For ZnSnO3 (C2/m), the pressure is sought at which the mean nearest-neighbour distance equals 1.974 Å to within 0.001 Å. The calculations use PBE in VASP. Calculations are possible at 0, 1.5, 3 and 6 GPa and at no other settings.

The search begins at 0 GPa, with a result of 1.988 Å.

It is known that pressure usually brings the atoms closer together. With the current value too high, this points to 1.5 GPa as the next setting, which gives 1.981 Å.

A linear estimate through the two latest runs gives about 3.0 GPa. The run at the nearest setting, 3 GPa, yields 1.974 Å.

This agrees with the target of 1.974 Å within the tolerance. The search stops.